At which pressure does the Poisson's ratio of ZnO (rock salt) reach 0.3395, within 0.0004? We answer this with calculations using PBEsol in Quantum ESPRESSO 7.5. The calculations can be done only at 0, 3, 6 and 12 GPa.

At 0 GPa, the first run gives 0.3358.

The first run sits at one end of the available settings. Its value is too low. Settings on one side remain to be tried. Next comes 3 GPa, with a result of 0.3377.

By a straight line through the last two points, the target lies at about 5.8 GPa. We run at 6 GPa, the nearest setting. This gives 0.3396.

The result agrees with 0.3395 within the tolerance. The search ends after three runs.

Every run from this section appears in the following table. The rows follow the order of the runs.

```
pressure (GPa),Poisson's ratio
0,0.3358
3,0.3377
6,0.3396
```